## Finding the strain along [001] under uniaxial stress at which Pt3Ru7 (Amm2) reaches a target volume per atom

The task is to find the strain along [001] under uniaxial stress at which Pt3Ru7 (Amm2) has a volume per atom of 14.10 Å³, to within 0.02 Å³. Each run uses PET-MAD-S 1.6 in UPET. Runs can only be done at -2.4, -1.2, 0, +1.2 and +2.4 %. Nothing in between is available.

At +2.4 %, the first calculation yields 14.17 Å³. The value so far is too high. Since stretching a crystal usually gives it more volume, the next run moves to 0 %, which gives 14.02 Å³.

A straight line through the two latest runs crosses the target at about +1.3 %. The run at +1.2 %, nearest to this, gives 14.09 Å³. This meets the tolerance, which ends the search after three runs.